### A target minimum direct gap among crystals that contain lead

Calculations with PBE in Quantum ESPRESSO 7.5 are run on one candidate at a time to find which of 11 crystals that contain lead has a minimum direct gap of 1.352 eV, within 0.100 eV. The calculations start from crystal structures that had previously been relaxed with PBEsol. The following table lists the candidates together with their mean atomic masses, which were available beforehand.

| candidate | mean atomic mass (u) |
|---|---|
| HfTiPb2O6 (I4mm) | 73.68 |
| Cd4Pb4SeS7 (Cm) | 98.86 |
| SnPbO3 (P4mm) | 74.78 |
| CdPb3S4 (R-3m) | 107.78 |
| Nb2SnPb3O9 (P-3m1) | 71.34 |
| SnPb2TeSe2 (I4mm) | 136.44 |
| BaHf2PbO6 (Pmm2) | 79.75 |
| SnPb6Te7 (R-3) | 161.08 |
| SrZr2PbO6 (Amm2) | 57.33 |
| RbTlPb2I6 (P4/mmm) | 146.56 |
| Pb4Te2SeS (P2/m) | 149.38 |

Earlier results for crystals that contain lead show that those with a higher mean atomic mass mostly have a smaller minimum direct gap, and this guided the choice of candidates.

The first candidate is Nb2SnPb3O9, which gives 1.604 eV. Being above the target, this calls for a higher mean atomic mass. The next candidate is therefore BaHf2PbO6, whose mean atomic mass of 79.75 u leads to 3.861 eV. With BaHf2PbO6, the result moved the wrong way despite the rule of thumb, so other factors besides the mean atomic mass play a part. The search is continued. To bring the value down, the search turns to RbTlPb2I6, which has a higher mean atomic mass of 146.56 u. Its result is 1.393 eV. That result matches the target of 1.352 eV, so this crystal is the one that was sought.